A crystal with the target effective hole mass among crystals that contain germanium

This entry records a search among 11 crystals that contain germanium for an effective hole mass of 1.51 mₑ, within 0.10 mₑ. I run LAK in VASP for one candidate at a time. The geometries come from an earlier relaxation with r2SCAN.

Below is the minimum direct gap of each candidate, taken from earlier calculations.

| candidate | structure | minimum direct gap (eV) |
|---|---|---|
| TiSiGe2O8 | Cmmm | 2.46 |
| BaHgGeSe4 | Ama2 | 1.82 |
| CaGeH2O4 | I-42d | 5.14 |
| Cu2GePbS4 | I-4 | 1.41 |
| GeP2H5CI3 | Amm2 | 1.73 |
| In4GeP2Te | I-42m | 0.67 |
| ZnGe2O5 | P-1 | 3.22 |
| Si4Ge5Sn | Cm | 1.05 |
| Si13Ge | Cm | 1.34 |
| SiGe3O8 | P2/m | 3.48 |
| CsGeI3 | P4/mbm | 0.53 |

The choice is guided by earlier results for crystals that contain germanium, where a larger minimum direct gap has mostly come with a larger effective hole mass. The first run, on GeP2H5CI3, gives 0.84 mₑ. That is too low, so I take a crystal with a larger minimum direct gap: TiSiGe2O8, with 2.46 eV. It gives 1.54 mₑ. I stopped here, since this crystal fits the target of 1.51 mₑ.